# Biaxial strain in the (0001) plane and the volume per atom of HfTi4Se7S3 (P3m1)

For HfTi4Se7S3 (P3m1), the aim is a volume per atom of 21.163 Å³ within 0.070 Å³, reached by varying the biaxial strain in the (0001) plane. The runs use PBE+D3(BJ) in GPAW. Runs can be carried out at -2.4, -1.2, 0, +1.2 and +2.4 %, and at no other setting.

The opening run is made at +1.2 % and gives 20.807 Å³. It is known that stretching a crystal usually gives it more volume. As the result so far is too low, the search moves to +2.4 %, where the value is 21.181 Å³. This satisfies the tolerance, which concludes the search. The runs, interpolated, indicate that 21.163 Å³ is met exactly at about +2.34 %.